# On the strain along [110] under uniaxial stress required for a given volume per atom of ZrCu (CsCl type)

For ZrCu (CsCl type), the strain along [110] under uniaxial stress is sought at which the volume per atom equals 17.563 Å³ within a tolerance of 0.006 Å³. The calculations are done with PBE in GPAW. Only the settings -1.6, -0.8, 0, +0.8 and +1.6 % are available for the runs.

The initial calculation at 0 % yields 17.502 Å³. With the value too low, the choice of the next setting follows from physics: stretching a crystal usually gives it more volume. The run at +1.6 % gives 17.562 Å³. The target is thus met within the tolerance, and the search concludes after two runs.